Using vdW-DF-C09 in SIESTA 5.4.2, I calculate the band gap of one candidate at a time, looking among 13 crystals that contain gallium for a value of 0.4 eV within 0.1 eV. The crystal structures were relaxed beforehand with PBEsol. Known values of the mean atomic mass for the candidates:

```
candidate    structure  mean atomic mass (u)
GaAlAs2         Pmc2_1                    62
Y2Ga3Sb5          Imm2                   100
LiGaCuAu         F-43m                    84
Al7GaN8         P4/mmm                    23
GaIn2As3          Cmcm                    87
GaAs          wurtzite                    72
Ga4InSb4As         R3m                    96
GaAlP2             R3m                    40
Al5GaAs6          Pmm2                    55
YSc2GaN4          Pmmm                    38
GaIn2P3           Cmcm                    65
Y2Sc2AlGaN6         C2                    37
AlGa2SbAs2      Pmn2_1                    73
```

Earlier results for crystals that contain gallium show that those with a higher mean atomic mass mostly have a smaller band gap. I use this to guide the choice. The first candidate is Al7GaN8, and its band gap comes out as 2.7 eV. Above the target, so the next candidate should have a higher mean atomic mass. Ga4InSb4As, at 96 u, gives 0.0 eV. Fitting a straight line to the last two results gives a mean atomic mass of about 85 u. The nearest candidate left is LiGaCuAu, at 84 u, which gives 0.0 eV. The result is below the target. Next is GaAs, whose mean atomic mass is lower at 72 u. It gives 0.4 eV. This crystal fits the requirement. Search complete.